Selecting from crystals that contain gallium by band gap

The search covers 10 crystals that contain gallium and looks for a band gap of 1.497 eV ± 0.050 eV. Each candidate gets its own PBE0@PBE calculation in GPAW. All structures were relaxed with r2SCAN before these calculations.

For every candidate, the mean atomic mass is known in advance:

```
candidate    structure  mean atomic mass (u)
Al2GaAs3          P3m1                    58
AlGa2SbAs2        Imm2                    73
GaInP2           P-4m2                    62
AlGa4Sb2As3         Cm                    77
GaIn2AsP2         Imm2                    73
GaB2As3           Imm2                    53
Ga3SbAs2            Cm                    80
AgGaS2           I-42d                    60
AlGa3In2As6         Cm                    76
AlGa4Sb5          Imm2                    91
```

Earlier results for crystals that contain gallium show a trend: as the mean atomic mass grows, the band gap mostly falls. This trend steers the choice of the next candidate. The first candidate is AgGaS2, with a band gap of 2.941 eV. The result exceeds the target. We move to a higher mean atomic mass and pick AlGa4Sb5 (91 u), which gives 1.428 eV. That is too low, so the next candidate has a lower mean atomic mass: Ga3SbAs2, at 80 u. It gives 1.432 eV. The result falls short of the target. We move to a lower mean atomic mass and pick AlGa3In2As6 (76 u), which gives 1.528 eV. That is within the tolerance, so this crystal is the one sought. The search stops here.